The task is to find the biaxial strain in the (001) plane at which the density of Fe4CoNi4Pt (Pm) reaches 9.62 g/cm³, within 0.03 g/cm³. Calculations with PBE in VASP answer it. Only 0, +1.5, +3 and +4.5 % can be used. Other settings are not available for runs.

The search starts at 0 %. The result is 9.99 g/cm³. So far the result is too high. Since stretching a crystal usually lowers its density, the search moves to +1.5 %. That run gives 9.79 g/cm³. A linear estimate from the last two runs points to about +2.8 %. The closest setting that can be used is +3 %. The result there is 9.60 g/cm³. Result at +3 %: 9.60 g/cm³. It meets the target. The search needed three runs.